The minimum direct gap of Mg3SeS2 (P-3m1) as a function of biaxial strain in the (11-20) plane

The question taken up next concerns Mg3SeS2 (P-3m1): which biaxial strain in the (11-20) plane gives it a minimum direct gap of 3.05 eV, to within 0.02 eV? It is settled by calculations with PBEsol in GPAW 26.7.0. For the structures themselves, a prior relaxation with LDA was used. Calculations are available at -2, -1, 0, +1 and +2 % and at no other settings.

A first calculation is made at 0 % and returns 2.92 eV. This is too low. Since a single run does not show in which direction to move, a second run is made at +1 %. It gives 2.73 eV. According to a straight line through the two most recent results, the target lies at about -0.7 %. Since the nearest setting available is -1 %, the next run is made there and gives 3.00 eV. Moving the same way as before, but further, the next run at -2 % gives 3.06 eV. With this result inside the tolerance, the search stops here, having taken four runs.